Which thickness of a film with (100) faces gives the work function we want for TiTaN (Cmmm)

We want the thickness of a film with (100) faces at which TiTaN (Cmmm) has a work function of 3.49 eV, to within 0.01 eV. To find it we run PBE in Quantum ESPRESSO at several settings. Calculations can be done at 3.5, 7, 10.5 and 14 Å, and at no other setting.

The first run, at 7 Å, gives 3.54 eV. Above target. To learn which way the value moves, we run at 10.5 Å as well and obtain 3.49 eV. That is close enough to 3.49 eV to count, so the search ends after two runs.